The question is at which biaxial strain in the (010) plane the minimum direct gap of Ga4As3P (Pc) reaches 1.16 eV, within 0.03 eV, and r2SCAN calculations in GPAW 26.7.0 are used to find it. These calculations start from structures that had already been relaxed with PBEsol. The choice is restricted to 0, +1, +2 and +3 %, since those are the only settings at which runs can be made.

At 0 %, the first result is 1.34 eV. The first run used the setting at the very end of the range, and its result was too high, so the search continued with the settings on the only side left, beginning with +2 %. It gave 0.94 eV. Drawing a straight line through the two most recent points puts the target near +0.9 %, so the next run is at +1 %, the closest setting available, and it yields 1.15 eV. That meets the target within the tolerance, so we can stop here.